Target density of states near the Fermi level 0.363 states/eV per atom, tolerance 0.010 states/eV per atom, among 11 crystals of the NiAs type. Calculations one candidate at a time, r2SCAN+rVV10 in VASP. The crystal structures were relaxed beforehand with PBEsol.

Listed below, the mean atomic mass of every candidate, known beforehand.

```
candidate,mean atomic mass (u)
NiBi,134
NiSb,90
NiAs,67
NiTe,93
ZrN,53
ScTe,86
MoC,54
RhTe,115
CoTe,93
MoP,63
MoAs,85
```

Earlier results for crystals of the NiAs type show that a higher mean atomic mass mostly goes with a higher density of states near the Fermi level. This guides the choice of the next candidate. First candidate: CoTe, with a density of states near the Fermi level of 0.661 states/eV per atom. Since the value is above the target, ZrN follows, with its lower mean atomic mass of 53 u. It gives 0.305 states/eV per atom. The last two results, joined by a straight line, place the target near a mean atomic mass of 60 u. Of the remaining candidates, MoP (63 u) is closest. Result 0.405 states/eV per atom. Linear estimate from the last two results: mean atomic mass about 59 u. Closest remaining candidate MoC (54 u) gives 0.361 states/eV per atom. The target was 0.363 states/eV per atom, and this crystal meets it. Search stopped after four runs.